Searching over the pressure for a wanted mean nearest-neighbour distance of LaAlO3 (R-3c)

We look for the pressure at which LaAlO3 (R-3c) has a mean nearest-neighbour distance of 1.984 Å. A result within 0.001 Å of this counts as a match. All runs use PBEsol in Quantum ESPRESSO 7.5. It helps to know from the start that runs are possible only at 0, 3, 6, 9 and 12 GPa and at no setting in between.

Our first calculation is at 0 GPa, and the result is 2.014 Å. Let us use what we know from physics. The current value is too high, and pressure usually brings the atoms closer together. That points us toward 6 GPa, and the calculation gives 1.998 Å.

The last two runs define a straight line, and that line reaches the target near 11.3 GPa. The closest setting on offer is 12 GPa. It gives 1.984 Å. That result lies within the tolerance, and we can stop here. The search took three runs.